### Searching crystals that contain zinc for a given band gap

The question is which of 11 crystals that contain zinc has a band gap of 1.6 eV, within 0.1 eV. I calculated the band gap one candidate at a time with PBE in FLEUR MaX-R8.1. Before these calculations, the geometries had already been relaxed with LDA. These are the candidates and their mean atomic mass, which I already had.

```
candidate	mean atomic mass (u)
Mg3ZnO4 (Pm-3m)	25
Mg5ZnO6 (P-3m1)	24
LuZn3As2P (P-6m2)	79
ZnSe (wurtzite)	72
Zn4SeS3 (P-43m)	55
Zn4WO7 (F-43m)	46
ZnSnSe2 (I4/mcm)	86
ZnS (wurtzite)	49
ZnTe (wurtzite)	96
ZnO (wurtzite)	41
ZnNiPd2 (Pmm2)	84
```

Earlier results for crystals that contain zinc suggest that the band gap is mostly smaller when the mean atomic mass is higher. That guided my choice.

I began with LuZn3As2P. Its band gap comes out at 0.8 eV. That is too low. The next candidate has a lower mean atomic mass. It is Zn4SeS3, at 55 u, and it gives 2.0 eV. With the value too high, the next candidate is ZnSe, with a higher mean atomic mass (72 u). It yields 1.5 eV. So this is the crystal I was looking for.